I tried to determine the pressure at which ZrH (P4_2/mmc) reaches a mean nearest-neighbour distance of 2.0030 Å, allowing a deviation of 0.0050 Å. All runs were done with PBE in Quantum ESPRESSO. Runs were possible only at 0, 3, 6 and 12 GPa, so I had to choose from these values.

I began with a run at 0 GPa, which gave 2.0455 Å.

The value so far was too high. Since pressure usually brings the atoms closer together, I moved to 6 GPa, which gave 2.0137 Å.

That step was in the right direction, though not large enough, so I kept going to 12 GPa. There I got 1.9869 Å.

I found no setting that works. The neighbouring settings 6 GPa and 12 GPa give results on either side of 2.0030 Å, yet both are outside the tolerance. Of the two, 6 GPa comes closest with 2.0137 Å, and a linear estimate puts the target at about 8.4 GPa.